The aim of this part of the work was to locate the share of Sn replaced by Ge for which the Young's modulus of SnTe (rock salt) equals 90 GPa within a tolerance of 2 GPa. The calculations were carried out with PET-MAD-S 1.6 in UPET 0.3.1. Since runs are possible only at 0, 25, 50, 75 and 100 %, the answer is restricted to these values.

We began at 0 %, where the calculation yields 51 GPa. The opening run used an extreme setting and fell short of the target. This left settings on only one side to test, so 50 % was tried next and yielded 63 GPa. The direction of the last step was correct, but its size was insufficient. A run further along, at 75 %, gives 75 GPa. Although the change went the right way, it was too small, and the next calculation was therefore made further on, at 100 %. It yields 90 GPa. This value lies within the tolerance, so the search was complete after four runs.